**Finding the biaxial strain in the (0001) plane for a target band gap in MgBr2 (CdI2 type)**

For MgBr2 (CdI2 type), the biaxial strain in the (0001) plane is varied until the band gap reaches 5.408 eV, within 0.010 eV. Each value comes from HSE06@PBE in GPAW. The crystal structures were relaxed beforehand with PBE+D3(BJ). Runs are restricted to -1, -0.5, 0, +0.5 and +1 %, and no other settings can be requested.

We start at 0 % and obtain 5.553 eV. That is too high, and one run does not show which way to go, so a second run is made at −0.5 %. It gives 5.625 eV.

A straight line through the last two runs reaches the target at about +1.01 %. The nearest available setting is +1 %, which gives 5.410 eV. This matches the target of 5.408 eV within tolerance. The search stops after three runs.